**Locating a target net spin moment per atom within crystals with the half-Heusler structure that contain antimony**

Among 8 crystals with the half-Heusler structure that contain antimony, one with a net spin moment per atom of 1.019 μB, within 0.040 μB, is sought. The net spin moment per atom is calculated for one candidate at a time at the PBEsol level with VASP 6.6.1. Values of the volume per atom from earlier calculations are given below for all candidates.

\begin{tabular}{lr}
\hline
candidate & volume per atom (Å³) \\
\hline
HoNiSb & 20.5 \\
MnPtSb & 19.3 \\
CrNiSb & 16.3 \\
MnPdSb & 19.1 \\
TbNiSb & 20.6 \\
MnNiSb & 16.4 \\
GdNiSb & 20.9 \\
MnIrSb & 18.3 \\
\hline
\end{tabular}

For crystals with the half-Heusler structure that contain antimony, it is known from earlier results that the net spin moment per atom is mostly larger where the volume per atom is larger. This relation is applied when candidates are chosen. A value of 2.333 μB is obtained for GdNiSb, the first candidate. As the result is too high, CrNiSb is calculated next, its volume per atom of 16.3 Å³ being smaller. It yields 1.003 μB. The target of 1.019 μB is thus met by this crystal, and no further candidates were examined.